## Screening crystals with the cubic Laves structure for a prescribed lattice parameter a

We search 12 crystals with the cubic Laves structure for a lattice parameter a of 7.548 Å within 0.100 Å. The lattice parameter a of each candidate is calculated separately with LDA in CP2K. The mean atomic mass of each candidate is already known and is listed below.

```
candidate,mean atomic mass (u)
ZrCo2,70
LaAl2,64
CsBi2,184
ZrMo2,94
ScCd2,90
ZrCr2,65
ScAl2,33
NaBi2,147
CaAl2,31
ZrCd2,105
ZrZn2,74
RbBi2,168
```

Among crystals with the cubic Laves structure, a higher mean atomic mass mostly goes with a larger lattice parameter a. This is known from earlier results. We use it to choose the next candidate. Starting with ZrCo2, the result is 6.739 Å. This result is too low, so the next candidate should have a higher mean atomic mass. It is ZrCd2, with a mean atomic mass of 105 u, and gives 7.852 Å. A linear estimate from the last two results places the target near a mean atomic mass of 95 u. The closest remaining candidate is ZrMo2, at 94 u, which gives 7.488 Å. The result agrees with the target of 7.548 Å within the tolerance. This crystal is the one looked for.